# Target shear modulus among crystals of space group C2/m that contain platinum

The aim is to find, among 10 crystals of space group C2/m that contain platinum, one with a shear modulus of 88.52 GPa (tolerance 4.00 GPa). Candidates are calculated one by one using PET-OMat-S in UPET.

The candidates and their formation energies, as obtained in earlier calculations, are as follows:

| candidate | formation energy (eV/atom) |
|---|---|
| NiPtRu2 | 0.0957 |
| Pt6SiGe3 | -0.4794 |
| Na4PdPtAs4 | -0.4189 |
| MnPtS2 | -0.3694 |
| FeCo2Pt3 | -0.1517 |
| PtSn3Se4S4 | -0.3792 |
| Co2PtIr | 0.0166 |
| Zn5Ni4Pt | -0.3118 |
| Fe4Ni3Pt | -0.1073 |
| Co2NiPt | -0.0343 |

Among crystals of space group C2/m that contain platinum, a higher formation energy has mostly gone with a higher shear modulus in earlier results. The search used this as a guide.

The first candidate is PtSn3Se4S4, with a shear modulus of 23.16 GPa. Too low. Moving to a higher formation energy, the search takes Co2NiPt, at -0.0343 eV/atom, which returns 95.27 GPa. On a linear estimate the target corresponds to a formation energy of about -0.0666 eV/atom. Among those left, Fe4Ni3Pt lies closest with -0.1073 eV/atom. Its result is 89.38 GPa. This crystal meets the target within the tolerance, and the search finished after three runs.